**The ionisation energy we want: a search through films that contain arsenic**

I search 14 films that contain arsenic for an ionisation energy of 4.783 eV, within 0.030 eV. Each candidate gets its own PBE calculation in Quantum ESPRESSO.

The table below lists the band gap of each candidate from earlier calculations.

\begin{tabular}{lrrr}
\hline
candidate & crystal structure & film & band gap (eV) \\
\hline
Ga4InSb2As3(010) & Imm2 & 4.3 Å & 0.5 \\
AlGaAsN(11-20) & R3m & 3.6 Å & 2.0 \\
In5Sb2As3(100) & Imm2 & 6.8 Å & 0.5 \\
GaIn4Sb3As2(11-20) & R3m & 4.5 Å & 1.2 \\
Ga2AsN(11-20) & R3m & 3.6 Å & 1.9 \\
Al5As3P2(11-20) & R3m & 8.0 Å & 1.2 \\
Al2Ga3Sb3As2(11-20) & R3m & 8.5 Å & 0.8 \\
Al4GaSb2As3(11-20) & R3m & 4.2 Å & 1.6 \\
Ga3AsP2(11-20) & P3m1 & 7.9 Å & 1.2 \\
In5AsP4(11-20) & R3m & 4.2 Å & 1.8 \\
BiAsO4(001) & I4\_1/a & 8.9 Å & 2.5 \\
Al4GaAs5(11-20) & R3m & 6.1 Å & 0.3 \\
Al5Ga5As6P4(11-20) & – & 10 Å, P at the surface & 0.9 \\
Al3Ga2Sb4As(100) & Imm2 & 4.3 Å & 0.8 \\
\hline
\end{tabular}

For films that contain arsenic, earlier results show the band gap and the ionisation energy mostly rising together. I use this to pick the next candidate.

First comes Ga3AsP2(11-20). Its ionisation energy is 5.219 eV. Since the result lies above the target, I pick Al2Ga3Sb3As2(11-20), whose band gap is smaller at 0.8 eV. It gives 4.802 eV. This meets the target 4.783 eV within the tolerance, and the search ends with this crystal.